This entry searches 8 films that contain phosphorus for an ionisation energy of 5.476 eV. A deviation of 0.020 eV is accepted. Each candidate is calculated in turn with LDA in SIESTA 5.4.2. Relaxation of the structures was done separately, with PBE.

Earlier calculations give the band gap of each candidate. The table lists these values.

```
candidate         crystal structure    film  band gap (eV)
Al6SbAs4P(010)                   Cm  18.4 Å          0.800
CaHfPN(11-20)                   R3m   7.0 Å          0.791
In4AsP2N(11-20)                 R3m  10.2 Å          0.437
Al2PN(11-20)                   P3m1   5.2 Å          1.298
Li3PS4(100)                   I-42m  14.0 Å          1.910
In5AsP4(11-20)                  R3m   6.4 Å          0.635
RuP4(001)                       P-1  11.7 Å          0.189
AlIn2AsP2(11-20)               P3m1   4.2 Å          1.925
```

This search draws on earlier results for films that contain phosphorus. In those, the ionisation energy was mostly higher when the band gap was larger. The next candidate is chosen accordingly. Candidate one is RuP4(001). The calculated value is 5.167 eV. The target is higher. Hence In4AsP2N(11-20) is tried, whose band gap is larger at 0.437 eV. Its value is 5.117 eV. The result for In4AsP2N(11-20) moved away from the target. This runs against the rule of thumb. So the band gap is not all that counts. The search goes on. A result that is too low calls for a larger band gap. The candidate Al6SbAs4P(010) has 0.800 eV. It yields 5.269 eV. The last two results, joined by a straight line, suggest a band gap of about 1.294 eV. Among those left, Al2PN(11-20) (1.298 eV) is closest, and it gives 5.482 eV. This is the crystal sought. The search stops after four runs.